Adjustment of pressure to reach a chosen mean nearest-neighbour distance for Ir3Ru4 (P3m1)

For Ir3Ru4 (P3m1), the pressure is sought at which the mean nearest-neighbour distance comes to 2.6389 Å, with a tolerance of 0.0010 Å. Each run uses PET-OMAD-S as implemented in UPET. The available runs are restricted to the settings 0, 3, 6 and 12 GPa.

The first run, at 3 GPa, gives 2.6322 Å.

As the current value is too low and pressure usually brings the atoms closer together, the search moves to 0 GPa. The result there is 2.6393 Å. The value is within the tolerance of the target, so the search stops here, after two runs in total.